We are given 13 crystals of space group P-62m. We look for one whose lattice parameter a equals 6.7443 Å to within 0.0900 Å. Each candidate is calculated separately with OFR2 in VASP.

We already have the mean atomic mass for each crystal. It is shown in the table.

\begin{tabular}{lr}
\hline
candidate & mean atomic mass (u) \\
\hline
ScTi5 & 47.38 \\
Zr2Si & 70.18 \\
Ti3Ta3SiGe2 & 95.53 \\
Ti2Si & 41.27 \\
ScHf5 & 156.23 \\
Zr3Al3PdIr2 & 93.94 \\
Zr3Al3PdRh2 & 74.10 \\
Sc2Si & 39.33 \\
Pt5Mo & 178.56 \\
Mo2Si & 73.33 \\
Zr3Ti3SiGe2 & 65.62 \\
ScTa5 & 158.28 \\
Al6Sb5As & 70.47 \\
\hline
\end{tabular}

Earlier results give us a guide for crystals of space group P-62m. In them, the mean atomic mass and the lattice parameter a mostly move in opposite directions. So a higher mean atomic mass points to a smaller lattice parameter a.

1. First we take Al6Sb5As. Its lattice parameter a is 6.9966 Å.
2. We are above the target. We therefore move to a higher mean atomic mass. The candidate Zr3Al3PdRh2 has 74.10 u and gives 7.1795 Å.
3. The rule of thumb fails for Zr3Al3PdRh2. Its result lies further from the target. The mean atomic mass is only a rough guide, and we continue. We are above the target. We therefore move to a higher mean atomic mass. The candidate Ti3Ta3SiGe2 has 95.53 u and gives 6.7898 Å.

This is within the tolerance. So this crystal is the one we were looking for.